This search sought the biaxial strain in the (0001) plane giving MgTe (wurtzite) a strain normal to the plane of 0.63 %, within 0.10 %. All runs used optB88-vdW with SIESTA. Runs were possible only at -1.5, -0.75, +0.75 and +1.5 %.

Run 1 was made at +1.5 % and gave -1.13 %.

It is known that a crystal that is stretched in a plane usually gets thinner across it. Because the current value was too low, -0.75 % was chosen next. It gave 0.60 %.

This was close enough to 0.63 % to end the search. In total it took two runs.